### Screening crystals of space group C222 that contain sulfur for a target band gap

Among 9 crystals of space group C222 that contain sulfur, we look for one with a band gap of 0.30 eV within 0.04 eV, calculating candidates one at a time with PBE in GPAW. Previously calculated volumes per atom of the candidates are given in the table below.

| candidate | volume per atom (Å³) |
|---|---|
| Ga3InGe2S8 | 19.9 |
| Si2GeS6 | 28.1 |
| Zr2HfTiS8 | 23.3 |
| Ge2BiSb3S8 | 23.9 |
| HfTi2SnS8 | 23.7 |
| Zr2HfGeS8 | 24.4 |
| ZrHfSn2S8 | 26.3 |
| Zr2HfNbS8 | 22.7 |
| RbKMg4As2S2 | 30.5 |

Since earlier results for crystals of space group C222 that contain sulfur show that a larger volume per atom mostly goes with a larger band gap, the choice follows this trend.

The search begins with Zr2HfGeS8, with a band gap of 0.52 eV. Too high. The next candidate has a smaller volume per atom: Zr2HfNbS8, at 22.7 Å³, gives 0.00 eV. A linear estimate from the last two results places the target at a volume per atom of about 23.7 Å³. The closest remaining candidate is HfTi2SnS8, at 23.7 Å³, which gives 0.31 eV. This is the crystal sought, and the search ends.